### Screening crystals that contain selenium by effective electron mass

Target: an effective electron mass of 0.45 mₑ, give or take 0.02 mₑ. Candidates: 9 crystals that contain selenium. Method: r2SCAN in the unnamed code, one crystal per run. The geometries come from an earlier relaxation with rVV10, not from the method used for the values.

From earlier calculations, the minimum direct gap of each candidate is already known:

| candidate | minimum direct gap (eV) |
|---|---|
| ScGeSnSbSe5 (P3m1) | 0.812 |
| GeSnTeSe (R3m) | 0.620 |
| GeSe (Pnma) | 1.212 |
| W2SeS3 (P3m1) | 1.359 |
| Mo2SeS3 (P3m1) | 1.216 |
| Mo4Te3Se4S (Pm) | 0.860 |
| Hf3Se2S4 (P-3m1) | 1.651 |
| Ga4TeSeS2 (P3m1) | 0.692 |
| ZrSn3Se8 (P-3m1) | 1.054 |

Earlier results for crystals that contain selenium show that those with a larger minimum direct gap mostly have a larger effective electron mass. That guides the choice here.

The first crystal calculated is ZrSn3Se8. Result: 0.41 mₑ.

Too low. So next a crystal with a larger minimum direct gap: GeSe, whose minimum direct gap is 1.212 eV. It gives 0.28 mₑ.

That is further off, although the minimum direct gap of GeSe pointed the other way. So the minimum direct gap is only a guide. The search continues. Since that is too low, we pick a crystal with a larger minimum direct gap, namely W2SeS3 at 1.359 eV. It gives 0.45 mₑ.

This crystal meets the condition, and the search ends here.